We search 9 crystals of space group I-4 for a formation energy of -0.3403 eV/atom within 0.0800 eV/atom. The formation energy of each candidate is calculated separately with PBE in the unnamed plane-wave code.

Earlier calculations provide the volume per atom for every candidate. The following table collects these values.

| candidate | volume per atom (Å³) |
|---|---|
| AlGaAg2Se4 | 25.5 |
| Cu2HgSnS4 | 22.0 |
| AlGaIn2N4 | 13.4 |
| AlPO4 | 16.1 |
| Si5GeN8 | 10.1 |
| AlGaAg2S4 | 21.9 |
| BPO4 | 11.0 |
| TiZnCu2S4 | 19.3 |
| GaPO4 | 15.6 |

Among crystals of space group I-4, a larger volume per atom mostly goes with a higher formation energy. This is known from earlier results. We use it to choose the next candidate. Starting with TiZnCu2S4, the result is -0.7589 eV/atom. This result is too low, so the next candidate should have a larger volume per atom. It is Cu2HgSnS4, with a volume per atom of 22.0 Å³, and gives -0.3020 eV/atom. The crystal therefore meets the target. No further candidates were examined.